## On the strain along [111] under uniaxial stress at which TaZn2 (cubic Laves) attains a prescribed volume per atom

Calculations with the unnamed code, using r2SCAN+SOC, are employed to determine the strain along [111] under uniaxial stress at which the volume per atom of TaZn2 (cubic Laves) equals 14.45 Å³ to within 0.01 Å³. Calculations are, however, available only at -1, -0.5, 0, +0.5 and +1 %, so the answer must be drawn from these settings alone.

The calculation at 0 % returns 14.52 Å³. -0.5 % is the setting taken next. The reasoning is straightforward: the value is at present too high, and stretching a crystal usually gives it more volume. At -0.5 % the calculation gives 14.49 Å³.

Drawing a straight line through the two most recent results, one expects the target at roughly -1.17 %. At -1 %, the nearest available setting, the value is 14.45 Å³. The target of 14.45 Å³ is thereby met to within the tolerance, and the search stops here.

For reference, every run is gathered in the following table, arranged in the order in which it was made.

| strain (%) | volume per atom (Å³) |
|---|---|
| 0 | 14.52 |
| -0.5 | 14.49 |
| -1 | 14.45 |